For In7As6P (R3), I want the biaxial strain in the (11-20) plane that puts the mean nearest-neighbour distance at 2.6172 Å, within 0.0010 Å. The runs use GFN1-xTB in tblite 0.8.0. Runs were possible only at -1.5, 0, +1.5 and +3 %, so the answer is limited to these settings.

At 0 %, the first result is 2.6134 Å.

The value so far is too low. Since stretching a crystal usually moves its atoms apart, I moved to +1.5 %, which gave 2.6200 Å.

No setting meets the tolerance. The target of 2.6172 Å lies between the results for 0 % and +1.5 %, which are neighbours, but neither is close enough. The closest is +1.5 % with 2.6200 Å, and a straight line between the two results reaches the target at about +0.9 %.